**Screening crystals that contain scandium for a target transverse speed of sound**

Candidates: 13 crystals that contain scandium. Target transverse speed of sound 4.717 km/s ± 0.100 km/s. One calculation per candidate, PET-OMat-S, UPET 0.3.1. Candidates with their known mean atomic mass:

```
candidate,mean atomic mass (u)
Sc3Al2InN6 (C2),32.3
Li2ScGaO4 (C2/m),24.1
ScAl3GaInN6 (Cm),32.9
NaScInHg (P4/nmm),95.8
YScAlN3 (P3m1),33.8
SrScGa8 (C2/m),69.0
Sc2Ga2InN5 (R-3m),41.4
LaScBi2O6 (R3),69.8
ScAgSeS (Cc),66.0
ScAlP2 (P3m1),33.5
ScMnS2 (P4/mmm),41.0
Sc3AlCu2 (P4/mmm),48.2
Sc2AlBiO6 (R3),42.2
```

The choice of candidates relies on earlier results for crystals that contain scandium, in which a higher mean atomic mass has mostly come with a lower transverse speed of sound. ScMnS2 first. Result 3.316 km/s. This is too low, so the next candidate has a lower mean atomic mass: Sc3Al2InN6, with 32.3 u. It gives 5.055 km/s. From the last two results, linearly, target at mean atomic mass ≈ 34.0 u. YScAlN3 comes closest with 33.8 u and gives 4.660 km/s. YScAlN3: 4.660 km/s. Meets 4.717 km/s. Done after three runs.